The question addressed here is at which pressure the lattice parameter c of NbWMo (P3m1) comes to 2.7568 Å, allowing a deviation of 0.0010 Å. Calculations with r2SCAN, run in GPAW, are used to answer it. Because runs are possible only at 0, 2, 4 and 6 GPa, any setting outside this list lies beyond what the data set can address.

A first calculation at 0 GPa returns 2.7773 Å.

The result up to here was too high. Given that pressure usually shortens the lattice parameters, the appropriate next setting was 2 GPa, and it gave 2.7704 Å.

From a straight line through the previous two points, the target should lie at about 5.9 GPa. The run at 6 GPa, the closest setting available, returns 2.7574 Å.

As this lies within the tolerance of the target, the search ended at this point.